Minimum direct gap across crystals of space group Cmmm that contain oxygen

The question is which of 8 crystals of space group Cmmm that contain oxygen has a minimum direct gap of 1.6 eV, within 0.1 eV. I calculated the minimum direct gap for one candidate at a time, with AM05 in SIESTA. The geometries come from an earlier relaxation with PBE. That is not the method behind the values here.

Below is the mean atomic mass of each candidate, known before the search.

```
candidate	mean atomic mass (u)
La2LuAl3O9	45
Zr2TiSiO8	32
VAlO4	24
VGaO4	31
La2ScAl3O9	37
VInO4	38
SiGe3O8	31
Zr2HfSiO8	43
```

I went by a trend seen in earlier results for crystals of space group Cmmm that contain oxygen. Those with a higher mean atomic mass mostly have a larger minimum direct gap.

La2ScAl3O9 came first. Its minimum direct gap is 2.5 eV. The result is above the target. I moved to a crystal with a lower mean atomic mass, VGaO4 with 31 u. It comes out at 0.4 eV. The last two results, on a straight line, reach the target at a mean atomic mass near 34 u. Among the candidates left, Zr2TiSiO8 is nearest with 32 u. It comes out at 1.5 eV. That matches the target of 1.6 eV. The search ends with this crystal, after three runs.